Searching point defects in crystals that contain oxygen for a target maximum gap near the Fermi level

Can one of 10 point defects in crystals that contain oxygen reach a maximum gap near the Fermi level of 3.61 eV? A match within 0.10 eV counts. We test candidates one after another with PBEsol, run in Quantum ESPRESSO.

Earlier calculations supply one number per candidate: its change in volume per atom. The table gives these numbers.

| candidate | crystal structure | defect | change in volume (%) |
|---|---|---|---|
| LaB2ClO4 | P-1 | Ge-doped, cell of 32 atoms | 3.3 |
| SrHfO3 | Imma | 16.7% F | 2.4 |
| SnO2 | P4_2/mnm | Cl-doped, cell of 24 atoms | 6.6 |
| SiGeSn2O8 | Cmmm | Sb-doped, cell of 48 atoms | 2.5 |
| BaZrO3 | cubic perovskite | Sr-doped, cell of 40 atoms | -0.5 |
| ZnO | zinc blende | 3.7% N | 0.0 |
| Si2GeO6 | C2 | 12.5% B | -3.2 |
| Mg3ZnO4 | Pm-3m | Ag-doped, cell of 32 atoms | 2.3 |
| NbInO4 | P2/c | Ti-doped, cell of 24 atoms | -0.7 |
| HfO2 | P2_1/c | 25% Cu | -2.8 |

Earlier results for point defects in crystals that contain oxygen show a pattern. Those with a larger change in volume per atom mostly have a smaller maximum gap near the Fermi level. This guides the choice of the next candidate.

1. We start with Sb-doped SiGeSn2O8. The result is 0.99 eV.
2. The result is below the target. We turn to a crystal with a smaller change in volume per atom: HfO2 with 25% Cu, at -2.8 %. Its result is 3.59 eV.

This crystal is the one that was sought, and the search stops.